The aim is to find the biaxial strain in the (001) plane that brings the volume per atom of LuYGa2In4 (Pmm2) to 22.174 Å³, with a tolerance of 0.040 Å³. Runs were done with PBEsol in GPAW. Only a fixed set of settings can be used for the runs, namely 0, +1, +2 and +3 %.

At 0 %, a value of 21.649 Å³ is obtained. The value so far is too low. Since stretching a crystal usually gives it more volume, the next run uses +1 %, which gives 21.915 Å³. From a straight line through the two most recent results, the target should be met near +2.0 %. The run was made at +2 %, the nearest possible setting, giving 22.175 Å³. That lies within the tolerance, and no further runs were needed.